Goal: find among 12 crystals of four elements one with an elastic constant C12 of 122.10 GPa within 7.00 GPa. Candidates are calculated one after another using PET-OMAD-S in UPET.

Table of mean nearest-neighbour distances, one per candidate, from earlier calculations:

```
candidate   structure  mean nearest-neighbour distance (Å)
AlGa2SbAs2       P3m1                                2.482
AlGa2BN4         P3m1                                1.784
Ta2NbMoC2        P3m1                                2.154
La2Sc2SiPb       I4mm                                3.002
Cd4TeSe2S        P3m1                                2.616
CaSn2BiAs        P3m1                                2.952
Ti2MoCN2       I4/mmm                                2.106
BaZnAsF        P4/nmm                                2.593
Be3Cd3Se5S       P3m1                                2.321
Y4GaPd4Bi        P4/m                                2.813
HfMoCO           P3m1                                2.202
HfTiMoN3         P3m1                                2.144
```

Among crystals of four elements, a larger mean nearest-neighbour distance mostly goes with a lower elastic constant C12. This is known from earlier results. The search uses it to pick candidates.

Candidate 1 is Ti2MoCN2. The calculated elastic constant C12 is 238.09 GPa. Too high. So the next pick has a larger mean nearest-neighbour distance. Cd4TeSe2S, with 2.616 Å, gives 42.04 GPa. A straight line through the last two results puts the target at a mean nearest-neighbour distance of about 2.408 Å. AlGa2SbAs2 comes nearest among those left, at 2.482 Å. It gives 35.92 GPa. AlGa2SbAs2 went the wrong way. So the mean nearest-neighbour distance alone does not decide the result. The search continues. To raise the result, the search moves to a smaller mean nearest-neighbour distance: HfTiMoN3, with 2.144 Å, gives 186.44 GPa. The two latest results on a straight line point to a mean nearest-neighbour distance near 2.288 Å. Of the remaining crystals, Be3Cd3Se5S is closest, with 2.321 Å. It gives 42.05 GPa. Drawing a straight line through the last two results gives a mean nearest-neighbour distance of about 2.223 Å. HfMoCO, at 2.202 Å, is the nearest candidate left. Its result is 119.44 GPa. This is the crystal that was looked for. The search ends here.